A formation energy of -0.610 eV/atom, within 0.100 eV/atom, is sought among 9 crystals that contain titanium. For this purpose, the candidates are calculated individually with VASP at the r2SCAN level. Values of mean nearest-neighbour distance from earlier calculations are given below for all candidates.

| candidate | structure | mean nearest-neighbour distance (Å) |
|---|---|---|
| TiZnCl6 | R-3 | 2.3655 |
| Ti2Cu3 | I4/mmm | 2.5893 |
| ZrTiO4 | C2/m | 1.9540 |
| LiLaTi2O6 | P4/mmm | 2.0788 |
| Ti3AlSi | Pm-3m | 2.4781 |
| TiTaC | R3m | 2.1313 |
| SrCaTi2O6 | I-42m | 2.0695 |
| Ti4Co3IrSb4 | P-43m | 2.5555 |
| TiMo3 | Fm-3m | 2.7266 |

In earlier results for crystals that contain titanium, the mean nearest-neighbour distance and the formation energy mostly increase together. This relation, limited to crystals that contain titanium, served as a guide in the search.

A first calculation is performed for SrCaTi2O6 and yields a formation energy of -3.477 eV/atom. A crystal with a larger mean nearest-neighbour distance is required because the result lies below the target. Ti2Cu3, with a mean nearest-neighbour distance of 2.5893 Å, is calculated next and gives -0.094 eV/atom. The straight line through the latest two results reaches the target near a mean nearest-neighbour distance of 2.5100 Å. Ti3AlSi, whose mean nearest-neighbour distance of 2.4781 Å is the closest of the remaining candidates, is calculated next and gives 0.110 eV/atom. For Ti3AlSi, the deviation from the target increased rather than decreased, indicating that the mean nearest-neighbour distance does not fully account for the result. The search proceeds nonetheless. As the value exceeds the target, a candidate with a smaller mean nearest-neighbour distance is chosen, namely TiTaC (2.1313 Å), which yields -0.679 eV/atom. As this value lies within the tolerance of the target, the search among the crystals was concluded with this candidate.